I looked for a crystal among 10 point defects in crystals that contain magnesium with a defect formation energy of -2.469 eV within 0.400 eV, calculating one candidate at a time with SevenNet-0 in SevenNet. For each candidate, the outward shift of the neighbours is known from previous calculations:

\begin{tabular}{lrrr}
\hline
candidate & crystal structure & defect & mean outward shift of neighbours (Å) \\
\hline
MgSiAs2 & R-3m & Mg vacancy, cell of 51 atoms & 0.1 \\
Mg2Ga3InO8 & R-3m & Mg vacancy, cell of 27 atoms & 0.1 \\
MgTiCo6C2 & P4/mmm & C vacancy, cell of 39 atoms & 0.0 \\
MgAlInO4 & R3m & Al-on-In antisite, cell of 28 atoms & -0.2 \\
MgTa2O6 & P4\_2/mnm & O vacancy (site 1 of 2), cell of 35 atoms & 0.2 \\
Mg5Zn3O8 & C2/m & Mg-on-Zn antisite (site 1 of 2), cell of 32 atoms & 0.0 \\
Mg2TiGeO6 & R3 & Ti-on-Mg antisite (site 2 of 2), cell of 40 atoms & 0.0 \\
MgGeO3 & Cm & Mg vacancy (6-fold site), cell of 29 atoms & 0.2 \\
Mg2Zn3O5 & R3m & Zn vacancy (site 2 of 3), cell of 29 atoms & 0.3 \\
MgHf2ZnO6 & R3 & Mg vacancy, cell of 39 atoms & 0.2 \\
\hline
\end{tabular}

For point defects in crystals that contain magnesium, earlier results show a higher defect formation energy mostly in those with a larger outward shift of the neighbours. The search follows this.

1. I started with the Mg vacancy in Mg2Ga3InO8. Its defect formation energy comes out as 8.314 eV.
2. Above the target. The Al-on-In antisite in MgAlInO4 has a smaller outward shift of the neighbours, -0.2 Å, and gives -2.732 eV.

That meets the target of -2.469 eV, and the search stops after two runs.